Task: find the pressure at which CdTe (wurtzite) has a maximum zone-centre phonon frequency without LO shift of 150.8 cm⁻¹, give or take 0.5 cm⁻¹. Each run uses PET-OMat-S+D3(BJ) in UPET 0.3.1. Bear in mind that the runs are limited to 0, 0.5, 1 and 1.5 GPa.

To begin, we take 0 GPa. This yields 147.6 cm⁻¹. The first setting was the outermost one available. Its value was too low. So the remaining choices all lie on one side. We try 1 GPa next and obtain 153.9 cm⁻¹.

A linear estimate from the last two points puts the target near 0.51 GPa. We run at 0.5 GPa, the closest setting on offer, and get 150.8 cm⁻¹. This is within the tolerance, so the search ends.